Calculations with PBEsol in GPAW 26.7.0 are used to find the pressure at which the volume per atom of TiCo6SiGe5 (P6mm) matches 12.1 Å³, with a tolerance of 0.1 Å³. Runs were possible at 0, 5, 10 and 15 GPa only, and the discussion below is confined to these settings.

Beginning at 0 GPa, the first run returns 12.4 Å³. At 10 GPa, the calculation gives 11.8 Å³. This setting was selected because the preceding value was too high and because pressure lowers the volume per atom. From the last two runs, a linear estimate gives about 5.0 GPa. Of the available settings, 5 GPa lies closest, and it yields 12.1 Å³. This lies within the tolerance, and the search therefore ends after three runs.